Our goal is to find, among 11 films with (110) faces, a crystal with an ionisation energy of 4.8 eV, to within 0.1 eV. The ionisation energy is calculated with PBEsol in VASP, one candidate at a time.

Here is the band gap for each candidate, known from earlier calculations:

```
candidate	crystal structure	film	band gap (eV)
AlP(110)	–	10 Å, P at the surface	0.9
Rb2SiF6(110)	Fm-3m	5.9 Å	6.7
TiRuTe(110)	half-Heusler	8.6 Å	0.3
InAs(110)	zinc blende	15.1 Å	0.5
In2PN(110)	Pmc2_1	13.3 Å	0.5
GaP(110)	zinc blende	21.1 Å	0.9
GeSnO4(110)	I4_1md	9.2 Å	1.7
HgCdTe2(110)	Pmc2_1	11.9 Å	0.8
ZnSe(110)	zinc blende	6.1 Å	1.9
HgS(110)	zinc blende	16.6 Å	0.2
CdO(110)	zinc blende	9.0 Å	0.5
```

To choose the next candidate, we lean on earlier results for films with (110) faces, which show that those with a larger band gap mostly have a higher ionisation energy.

First up is TiRuTe(110), with an ionisation energy of 4.1 eV. As the result falls short of the target, GeSnO4(110), with a larger band gap of 1.7 eV, is calculated next and gives 8.1 eV. The result exceeds the target. The next choice, InAs(110), has a smaller band gap of 0.5 eV and gives 4.8 eV. That matches the target of 4.8 eV, and we can stop after three runs.